## A wanted mean nearest-neighbour distance among crystals of space group C2/m: search notes

Question: which of the 13 crystals of space group C2/m has a mean nearest-neighbour distance of 2.2746 Å, within 0.0400 Å? I calculate the mean nearest-neighbour distance with PET-OMat-S in UPET, one candidate at a time. The mean atomic mass of each candidate, known before the search:

```
candidate	mean atomic mass (u)
LiN3	12
FeCo2Se4	70
Al7Cu	32
Sc4Al3N7	26
Nb3Cr2N5	45
ZrTi2CrC4	36
Y6ScInN8	50
Au3Pd2	161
Li3TiAl2O6	18
Zr2HfN3	67
RuOs3P8	77
FeAuB8	34
Zr4Fe3Mo5	84
```

My choice follows earlier results for crystals of space group C2/m, in which a higher mean atomic mass mostly came with a larger mean nearest-neighbour distance.

1. First candidate: FeAuB8. Its mean nearest-neighbour distance comes out as 1.7743 Å.
2. Too low. I switch to a higher mean atomic mass, choosing Zr4Fe3Mo5 at 84 u: 2.7089 Å.
3. The linear estimate from the last two results is a mean atomic mass of roughly 61 u. The closest remaining candidate is Zr2HfN3, at 67 u. Result: 2.2628 Å.

This is the crystal sought. Search finished after three runs.